This section describes a search among 13 crystals of three elements for one whose band gap equals 2.318 eV, within 0.100 eV. Each candidate is calculated individually with LDA in Elk. All calculations were performed on structures that had been relaxed beforehand with PBEsol.

The known values of mean atomic mass for the candidates are given below.

\begin{tabular}{lr}
\hline
candidate & mean atomic mass (u) \\
\hline
YOF (R-3m) & 41.30 \\
SrHfO3 (P4mm) & 62.82 \\
PbTiO3 (P4mm) & 60.61 \\
RbScS2 (R-3m) & 48.64 \\
LiNbO3 (Amm2) & 29.57 \\
AlTlBi2 (P4/mmm) & 162.33 \\
AlCuAg2 (P3m1) & 76.57 \\
YAuO2 (P6\_3/mmc) & 79.47 \\
LaRu3Ge2 (P6/mmm) & 97.90 \\
La2SeO2 (P-3m1) & 77.76 \\
Lu3GaN4 (Pm-3m) & 81.33 \\
HfTa2C3 (P-3m1) & 96.07 \\
Ga2IrRu (Heusler) & 108.18 \\
\hline
\end{tabular}

Among crystals of three elements, a higher mean atomic mass has mostly been found together with a smaller band gap in earlier results, and the search is directed accordingly. The first calculation is carried out for RbScS2 and yields a band gap of 1.530 eV. As the result is too low, a candidate with a lower mean atomic mass is taken next. For LiNbO3 (29.57 u), the calculation gives 2.388 eV. The value agrees with the target of 2.318 eV within the tolerance, so this crystal is the one being looked for.